Task for Nb2W5 (C2/m): tune the strain along [100] under uniaxial stress until the volume per atom hits 16.064 Å³, within 0.009 Å³. All runs use PBEsol in VASP. We can run the calculations only at -1, 0, +1 and +2 %.

Starting point 0 %. Result: 16.124 Å³.

The current value is too high. Because stretching a crystal usually gives it more volume, the search continues with −1 % and gets 16.066 Å³. The result falls within the tolerance, and the search ends.